At which biaxial strain in the (001) plane does the volume per atom of ZnCdO2 (Cm) come to 13.68 Å³, within 0.01 Å³? This is determined from PET-MAD-S 1.6 calculations carried out in UPET. The available runs are restricted to -2, -1, 0, +1 and +2 %, and no intermediate settings can be computed.

The first run, at 0 %, gives 13.82 Å³.

The current value is too high. It is known that stretching a crystal usually gives it more volume. The search therefore moves to -2 %, which yields 13.67 Å³. Since this is within the tolerance, the search terminates here, having required two runs.